Exercise: adjusting the biaxial strain in the (001) plane to set the mean nearest-neighbour distance of Na2S (antifluorite)

We look for the biaxial strain in the (001) plane that brings the mean nearest-neighbour distance of Na2S (antifluorite) to 2.7763 Å, with a tolerance of 0.0030 Å, using MACE-MPA-0+D3(BJ) calculations in MACE 0.3.16. Calculations are possible at -2, -1, 0, +1 and +2 %, but not at any setting in between.

A first run at 0 % yields 2.7999 Å.

Our value is too high. It is known that stretching a crystal usually moves its atoms apart, so the search continues with −2 %. This gives 2.7748 Å.

This result is close enough to the target, so no further runs are needed.